I looked for the pressure at which the minimum direct gap of Be4TeO7 (F-43m) comes to 2.288 eV, within 0.020 eV, using SCAN in GPAW. The crystal structures had been relaxed with PBEsol before these calculations. Runs are possible only at 0, 3, 6 and 12 GPa.

Starting at 0 GPa gives 2.056 eV. With the first run at the limit of the range giving a value that was too low, every remaining setting lies on one side of it. Next in line was 3 GPa, which gave 2.179 eV.

The linear estimate from the last two runs is about 5.7 GPa. The closest setting available is 6 GPa, giving 2.301 eV. At 6 GPa the result, 2.301 eV, meets the target of 2.288 eV. That took three runs.